Setting the transverse strain of WSiC2 (P6_3mc) through the choice of strain along [11-20] under uniaxial stress

We look for the strain along [11-20] under uniaxial stress that brings the transverse strain of WSiC2 (P6_3mc) to 1.01 %, to within 0.10 %, with CHGNet 0.3.0 calculations run in the chgnet package. Runs can be done only at -3, -1.5, +1.5 and +3 %.

The first run, at +3 %, gives -1.14 %.

So far the result is too low, and a crystal that is stretched in one direction usually shrinks across it. The search therefore moves to -1.5 % and obtains 0.60 %.

A straight line through the last two runs reaches the target near -2.6 %. The nearest available setting is -3 %, which gives 1.25 %.

Neither -3 % nor -1.5 %, two neighbouring settings, gives a result within the tolerance, although 1.01 % lies between their results. -3 % comes closest with 1.25 %. The interpolated setting is about -2.4 %.

All runs described above appear below in the order in which they were carried out.

```
strain (%)  transverse strain (%)
3                           -1.14
-1.5                         0.60
-3                           1.25
```